## Tuning the lattice parameter c of Al4Sb3As (I-42m) by share of Al replaced by Pb

At which share of Al replaced by Pb does the lattice parameter c of Al4Sb3As (I-42m) reach 12.4680 Å, within 0.0200 Å? r2SCAN calculations in VASP are used to find out. Calculations are available only at 0, 6.25, 12.5 and 25 %.

Starting from 6.25 % gives 12.1766 Å.

The value is below the target. To see the direction of change, the next run is at 25 %, which gives 12.4578 Å.

This meets the target within the tolerance, which ends the search.